Calculations with PBEsol in VASP 6.6.1 serve to find the strain along [010] under uniaxial stress at which the density of NiPdSi2 (Pmn2_1) equals 6.976 g/cm³ within 0.005 g/cm³. Runs could be performed at -2.4, -1.2, 0, +1.2 and +2.4 % and at no other settings.

At 0 %, the first run yields 6.932 g/cm³. Since stretching a crystal usually lowers its density and the present value is too low, -2.4 % is the natural next setting. It yields 6.988 g/cm³.

The results at -2.4 % and 0 % bracket the target. A run at -1.2 %, between the two, gives 6.961 g/cm³. The search ends without a match. The settings -2.4 % and -1.2 % are neighbours whose results bracket the target of 6.976 g/cm³, though both miss the tolerance. The closest result is that of -2.4 %, at 6.988 g/cm³, and a linear estimate puts the target at about -1.9 %.

The table below summarizes every run, arranged in the sequence in which it was performed.

\begin{tabular}{lr}
\hline
strain (\%) & density (g/cm³) \\
\hline
0 & 6.932 \\
-2.4 & 6.988 \\
-1.2 & 6.961 \\
\hline
\end{tabular}